### Finding the pressure that gives SiC (wurtzite) a chosen lattice parameter a

The question is what pressure brings the lattice parameter a of SiC (wurtzite) to 3.0296 Å, give or take 0.0010 Å. It is settled by MEAM calculations in LAMMPS. Runs are possible only at 0, 2, 4 and 6 GPa.

Starting at 4 GPa, the value comes out at 3.0379 Å.
6 GPa is tried next because the value so far is too high and pressure usually shortens the lattice parameters. The result is 3.0298 Å.
This lies close enough to the target of 3.0296 Å, and the search stops after two runs.